Selecting from crystals of space group I4_1md that contain oxygen by maximum zone-centre phonon frequency without LO shift

The question is which of 9 crystals of space group I4_1md that contain oxygen reaches a maximum zone-centre phonon frequency without LO shift of 707.4 cm⁻¹, with a tolerance of 5.0 cm⁻¹. Candidates are calculated individually with SevenNet-l3i5 in SevenNet 0.13.0.

Earlier calculations give the mean nearest-neighbour distance for every candidate, as shown in the following table.

```
candidate  mean nearest-neighbour distance (Å)
HfNbO4                                    2.05
InIrO4                                    1.98
HfGeO4                                    1.93
TiSiO4                                    1.80
AlIrO4                                    1.91
HfVO4                                     1.96
SnSiO4                                    1.82
SiCO4                                     1.42
GaIrO4                                    1.96
```

The candidates are crystals of space group I4_1md that contain oxygen. For such crystals of space group I4_1md that contain oxygen, earlier results link a larger mean nearest-neighbour distance with a lower maximum zone-centre phonon frequency without LO shift in most cases. The choice relies on this link.

1. The first calculation, for HfNbO4, yields a maximum zone-centre phonon frequency without LO shift of 691.9 cm⁻¹.
2. To bring the value up, InIrO4 is calculated next, with a smaller mean nearest-neighbour distance of 1.98 Å. It yields 704.2 cm⁻¹.

The result matches the target of 707.4 cm⁻¹ within the tolerance, so this crystal is the one sought.